## Finding the strain along [010] under uniaxial stress that gives InWO4 (Cmmm) the wanted transverse strain

For InWO4 (Cmmm), we want the strain along [010] under uniaxial stress at which its transverse strain equals -0.38 % within 0.04 %. Runs with r2SCAN in VASP settle this. The settings available for the runs were -2, -1, +1 and +2 %, and no others.

Starting with -1 %, we get 0.23 %.

The value so far is too high. Since a crystal that is stretched in one direction usually shrinks across it, the next setting should lie on the side that corrects this, so we try +2 %, which gives -0.41 %. Since the result now agrees with the target within the tolerance, no further runs are needed.